Suppose we need the minimum direct gap of B6PN5 (Cm) to be 2.90 eV, within 0.01 eV. We find the biaxial strain in the (001) plane that achieves this by calculating with HSE06@PBE in GPAW 26.7.0 at one setting after another. The structures themselves come from an earlier relaxation with PBE, not from the method used for the properties. The calculations can only be run at the following settings: -2.4, -1.2, 0, +1.2 and +2.4 %.

Our first calculation is at 0 %. The result is 3.09 eV. The result lies above the target, but from a single run the right direction is unknown. A run at -1.2 % gives 3.04 eV. Since the last step helped but did not reach the target, we take -2.4 %, further along, and get 2.90 eV. This meets the target within the tolerance, and the search stops here. All together, three runs were made.